We look for the biaxial strain in the (001) plane at which Cu2Hg3Pt3 (P4mm) has a volume per atom of 16.15 Å³. A deviation of up to 0.01 Å³ is accepted. Each run is a PBEsol calculation with VASP. Runs are only possible at -1, -0.5, 0, +0.5 and +1 %.

Starting point: 0 %. This gives 16.22 Å³. The last result is too high. The relevant physics is that stretching a crystal usually gives it more volume. -0.5 % lies on the side this suggests. Its result is 16.18 Å³.

A straight line through the last two points hits the target near -0.88 %. Running at -1 %, the closest setting, gives 16.15 Å³. That is within the tolerance of the target. The search ends here.

All runs from this page are collected here. They appear in the order they were made.

| strain (%) | volume per atom (Å³) |
|---|---|
| 0 | 16.22 |
| -0.5 | 16.18 |
| -1 | 16.15 |